## A worked search through crystals that contain lanthanum for a given band gap

Among 9 crystals that contain lanthanum, the one with a band gap of 3.997 eV is to be found, to within 0.100 eV. The candidates are calculated one at a time in VASP with PBE. The structures were not relaxed in these calculations. They had already been relaxed with PBEsol.

For all candidates, the mean atomic mass is known in advance. It is given in the table below.

| candidate | structure | mean atomic mass (u) |
|---|---|---|
| LaTaO4 | Cmc2_1 | 64 |
| LaScIn2O6 | R32 | 51 |
| LaSc2S4Br | P4/mmm | 55 |
| LaCdCuAu | F-43m | 128 |
| LaAlO3 | R-3c | 43 |
| La2HfCuS6 | Fm-3m | 71 |
| La2ScAlO6 | P4/mmm | 45 |
| LaMn4In8 | I4/mmm | 98 |
| La2ReO5 | P4/n | 68 |

For crystals that contain lanthanum, the mean atomic mass and the band gap have mostly moved in opposite directions in earlier results: a higher mean atomic mass went with a smaller band gap. The next candidate is chosen on this basis.

To begin with, the band gap of LaSc2S4Br is calculated. It is 0.764 eV. The result lies below the target. For this reason LaAlO3 is taken next, as its mean atomic mass is lower (43 u). A value of 4.035 eV is obtained. The target, 3.997 eV, is met within the tolerance, so the search ends with this crystal after two runs.